Among 11 crystals that contain magnesium, we look for a crystal whose mean nearest-neighbour distance equals 1.4415 Å within 0.0400 Å. Each candidate is calculated in turn with PBEsol+D3(BJ) in SIESTA 5.4.2.

The table collects the mean atomic mass of the candidates, which we know before starting.

| candidate | mean atomic mass (u) |
|---|---|
| MgHgSe2 (P-4m2) | 96 |
| MgSe (P6_3mc) | 52 |
| Na4Mg2SeS3 (Fmm2) | 32 |
| MgCO3 (R-3c) | 17 |
| KMgSb (P4/nmm) | 62 |
| MgGeO3 (R-3c) | 29 |
| Ca2MgO3 (P-3m1) | 25 |
| MgGeO3 (R-3) | 29 |
| Na2MgSe2 (P-4m2) | 46 |
| MgGeN2 (R3m) | 31 |
| MgSiO3 (R-3c) | 20 |

We rely on earlier results for crystals that contain magnesium, in which a higher mean atomic mass mostly accompanies a larger mean nearest-neighbour distance, to select among the candidates. The search begins with MgGeN2, which yields 1.8823 Å. Since the result is too high, the next candidate has a lower mean atomic mass. For MgCO3 (17 u), we obtain 1.4563 Å. This crystal therefore matches the target of 1.4415 Å, and the search stops after two runs.